The in-plane stress of Sc3In2N5 (R-3m) should come to 6.271 GPa, within 0.600 GPa. I searched for the biaxial strain in the (0001) plane that does this, using PBE in VASP. The calculations can only be done at -1.5, -0.75, +0.75 and +1.5 %, so those are the values to pick from.

At −1.5 %, the result was −6.760 GPa. The value is too low. From physics, more stretching needs more tensile stress. So the next run uses −0.75 %. The result is −3.283 GPa. A linear estimate from the last two runs puts the target near +1.31 %. I used +1.5 %, the closest setting available. The result was 6.003 GPa. This lies within the tolerance of the target. The search took three runs.